### Search over biaxial strain in the (001) plane for a target minimum direct gap of TiO2 (P2_1/c)

Calculations with PBEsol in GPAW 26.7.0 were used to find at which biaxial strain in the (001) plane the minimum direct gap of TiO2 (P2_1/c) came to 2.32 eV, within 0.01 eV. The settings open to the runs were limited to -1.6, -0.8, 0, +0.8 and +1.6 %.

The search began at 0 %, which gave 2.29 eV. The value was below the target. With only one run the direction was unknown, so a second run followed at +0.8 %, giving 2.27 eV. Since the value had moved away from the target, the next setting was −0.8 %, in the other direction. It gave 2.32 eV. Since this lay within the tolerance, the search was complete.

All runs described above are listed below in the order in which they were carried out.

```
strain (%)  minimum direct gap (eV)
0                              2.29
0.8                            2.27
−0.8                           2.32
```